A crystal with the wanted transverse speed of sound among crystals that contain iridium

Which of these 10 crystals that contain iridium has a transverse speed of sound of 3.12 km/s, within 0.04 km/s? The transverse speed of sound is calculated with PET-OMAD-S in UPET, one candidate at a time. From earlier calculations, the candidates have the following values of volume per atom:

```json
[
  {"candidate": "CdIr4 (R-3m)", "volume per atom (Å³)": 14.802},
  {"candidate": "LiIn2Ir (Heusler)", "volume per atom (Å³)": 16.744},
  {"candidate": "CaIrSi3 (I4mm)", "volume per atom (Å³)": 17.100},
  {"candidate": "Al4Rh3Ir (Im-3m)", "volume per atom (Å³)": 13.165},
  {"candidate": "Nb3Ir (Pm-3n)", "volume per atom (Å³)": 16.719},
  {"candidate": "Al6Cu2Ir (P2/m)", "volume per atom (Å³)": 16.215},
  {"candidate": "TaNbIr6 (Fm-3m)", "volume per atom (Å³)": 14.635},
  {"candidate": "IrRu2 (CdI2 type)", "volume per atom (Å³)": 13.586},
  {"candidate": "PtIrSiGe (Pm)", "volume per atom (Å³)": 15.074},
  {"candidate": "IrRu (P-3m1)", "volume per atom (Å³)": 13.661}
]
```

Among crystals that contain iridium, a larger volume per atom has mostly gone with a lower transverse speed of sound in earlier results, and the search uses that as a guide.

A first calculation for Al4Rh3Ir gives a transverse speed of sound of 3.28 km/s. That is too high, so next comes a crystal with a larger volume per atom: IrRu2, at 13.586 Å³. It gives 3.81 km/s. IrRu2 didn't behave as the rule of thumb suggests, and the result drifted from the target. Other factors besides the volume per atom matter here, and we keep going. Since that is too high, we pick PtIrSiGe, whose volume per atom is larger at 15.074 Å³. Its result is 2.34 km/s. From the last two results, a straight line suggests a volume per atom of roughly 14.284 Å³. We try TaNbIr6 (14.635 Å³), the nearest remaining, and get 3.13 km/s. This is the crystal the search was after, found after four runs.